For BaZrTe6 (Amm2), I'm looking for the biaxial strain in the (001) plane that gives a volume per atom of 31.75 Å³ ± 0.10 Å³, using PBE+D3(BJ) in VASP. The settings we could run are -3, -1.5, 0, +1.5 and +3 %. Nothing in between was computed.

First run at 0 %: 30.40 Å³. The value so far is too low. Since stretching a crystal usually gives it more volume, the next run goes to +1.5 %, which gives 31.09 Å³. A linear estimate gives about +2.9 %. The closest available setting is +3 %, with 31.73 Å³. That meets the target of 31.75 Å³ within the tolerance. The search is finished.